**Searching films that contain manganese for a target work function**

Here the task is to find, among 12 films that contain manganese, a crystal with a work function of 4.963 eV, within 0.030 eV. The work function is calculated in Quantum ESPRESSO 7.5 with PBE, candidate by candidate.

The mean nearest-neighbour distance of every candidate is known from previous calculations and is collected in the following table.

| candidate | crystal structure | film | mean nearest-neighbour distance (Å) |
|---|---|---|---|
| MnFeCoPt(110) | P4mm | 6.1 Å | 2.489 |
| MnO2(001) | rutile | 5.8 Å | 1.785 |
| MnCoB2(100) | Pmn2_1 | 4.5 Å | 1.946 |
| MnPBr(100) | Pca2_1 | 5.8 Å | 2.330 |
| VMnN2(11-20) | R-3m | 4.3 Å | 1.980 |
| MnPtSb(110) | half-Heusler | 4.4 Å | 2.568 |
| MnAlNi(11-20) | P6_3/mmc | 6.2 Å | 2.444 |
| MnCu(11-20) | R-3m | 6.4 Å | 2.555 |
| Mn3Zn2Al(110) | P4/mmm | 3.9 Å | 2.618 |
| Mn2ZnAl(110) | P4/mmm | 5.8 Å | 2.605 |
| MnNi2Sn(110) | Heusler | 4.3 Å | 2.516 |
| Mn3CoB4(001) | – | 8 Å, Co at the surface | 1.918 |

Since earlier results for films that contain manganese mostly pair a larger mean nearest-neighbour distance with a smaller work function, the candidates are chosen accordingly.

For MnPBr(100), the first candidate, the calculated work function is 4.877 eV. Too low a result calls for a smaller mean nearest-neighbour distance. The choice falls on VMnN2(11-20), whose mean nearest-neighbour distance is 1.980 Å, and it gives 4.236 eV. Against the rule of thumb, VMnN2(11-20) moved the value away from the target. The mean nearest-neighbour distance alone does not decide the result, and the search continues. To raise the value, a crystal with a smaller mean nearest-neighbour distance is needed. Mn3CoB4(001), with 1.918 Å, gives 4.975 eV. This crystal is therefore the one sought, and the search ends.